Which biaxial strain in the (010) plane gives TiTaWMo (Cmm2) the mean nearest-neighbour distance we want?

The task is to find the biaxial strain in the (010) plane at which TiTaWMo (Cmm2) has a mean nearest-neighbour distance of 2.7381 Å, within 0.0040 Å. I use PET-OMAD-S in UPET for the calculations. I can only run the calculations at -1.6, -0.8, 0, +0.8 and +1.6 %, so the answer must be picked from these settings.

My first run, at -0.8 %, gives 2.6762 Å. The current result is too low. I use the fact that stretching a crystal usually moves its atoms apart to choose the side, and run 0 %. The result is 2.6981 Å. By a straight line through the two most recent points, the target lies at about +1.46 %. At +1.6 %, the closest setting I can use, I get 2.7359 Å. The result lies within the tolerance, so I am done after three runs.